This section asks one question. What thickness of a film with (0001) faces gives Al (P6_3/mmc) a surface energy of 1.10 J/m², within 0.01 J/m²? Runs with PBE+D3 in VASP 6.6.1 settle it. We can compute results at 4.6, 6.9, 11.6 and 16.2 Å, and at no other setting.

We start at 6.9 Å. The result is 1.02 J/m².

This value is too low. With only one run, the direction is open. A second run at 4.6 Å gives 1.00 J/m².

This moved away from the target. We turn to the other side, at 16.2 Å. The result is 1.10 J/m².

This is close enough to the target of 1.10 J/m². The search stops here.

Each run is listed in the table below, in sequence.

\begin{tabular}{lr}
\hline
thickness (Å) & surface energy (J/m²) \\
\hline
6.9 & 1.02 \\
4.6 & 1.00 \\
16.2 & 1.10 \\
\hline
\end{tabular}